Required biaxial strain in the (001) plane for a given strain normal to the plane of IrRu3O8 (C2/m)

Goal: find the biaxial strain in the (001) plane that brings the strain normal to the plane of IrRu3O8 (C2/m) to 0.934 % within 0.200 %, using GFN1-xTB calculations in tblite. Runs are available only at -1.5, -0.75, +0.75 and +1.5 %.

The first run, at +1.5 %, gives -1.790 %. It is known that a crystal that is stretched in a plane usually gets thinner across it. The value I have is too low, so I stepped to +0.75 % on the appropriate side and obtained -0.891 %. A straight line through the last two runs reaches the target at about -0.77 %. The nearest available setting is -0.75 %, which gives 0.951 %. That meets the target within tolerance. I ended the search after three runs.